We want to find the biaxial strain in the (0001) plane at which AlAuO2 (P6_3/mmc) has a minimum direct gap of 2.012 eV, allowing a tolerance of 0.005 eV. The calculations use PBE in SIESTA. The geometries were taken from an earlier relaxation with PBEsol. The available settings for this search are -1, -0.5, 0, +0.5 and +1 %, so the answer has to be taken from these alone.

We begin at 0 %, which yields 1.964 eV.
That result is too low. To see which direction raises it, a second run is made at +0.5 %, giving 1.988 eV.
A straight line through the last two runs reaches the target at about +1.00 %. The nearest available setting is +1 %, which gives 2.013 eV.
The result is close enough to the target of 2.012 eV, and the search stops after three runs.